# Choosing among crystals of three elements by longitudinal speed of sound

The task is to find, among 13 crystals of three elements, one with a longitudinal speed of sound of 7.540 km/s within 0.200 km/s. Candidates are calculated one after another using PET-MAD-S 1.6 in UPET.

For every candidate, the mean atomic mass is already known and is given in the following table.

```
candidate  structure  mean atomic mass (u)
Si4Ge5Sn       I-4m2                  59.4
Y2Al5In       I4/mmm                  53.4
Al2SbAs         Pmm2                  62.7
Ca4SO3         Pm-3m                  30.0
CsNa3Se6          Cm                  67.6
Hg5Te4Se         I-4                 159.2
TaW2Mo3       P4/mmm                 139.4
Pt2SiGe         Pmma                 122.7
Nb4As3C         P3m1                  76.1
GaBP2            R3m                  35.6
ZrNbGe4         F222                  79.1
In4As3P         Pmm2                  89.4
RbK3Bi8        P-4m2                 156.2
```

In earlier results for crystals of three elements, crystals with a higher mean atomic mass have usually had a lower longitudinal speed of sound. The search makes use of this trend.

The search begins with Hg5Te4Se, for which the result is 2.675 km/s. This is too low, so the next candidate should have a lower mean atomic mass: GaBP2, with 35.6 u. It gives 7.688 km/s. This is the crystal we were looking for, so the search stops here.